# Finding the biaxial strain in the (110) plane that gives C (diamond) a wanted in-plane stress

For C (diamond), we look for the biaxial strain in the (110) plane that brings the in-plane stress to 26.8 GPa, within 3.0 GPa. Each setting is calculated with PET-OMat-S+D3(BJ), using UPET. Only the following settings can be run: -3, -1.5, +1.5 and +3 %.

The first run, at −1.5 %, gives −19.2 GPa.

So far the result is too low. From physics we know that more stretching needs more tensile stress. Following that, the next run is at +3 %, which gives 32.2 GPa.

The runs at −1.5 % and +3 % lie on either side of the target. We choose +1.5 % between them and obtain 17.1 GPa.

No available setting meets the tolerance. The target 26.8 GPa falls between the results of the neighbouring settings +1.5 % and +3 %. Of these, +3 % comes closest, at 32.2 GPa. Drawing a straight line between the two results, the target would be reached at about +2.5 %.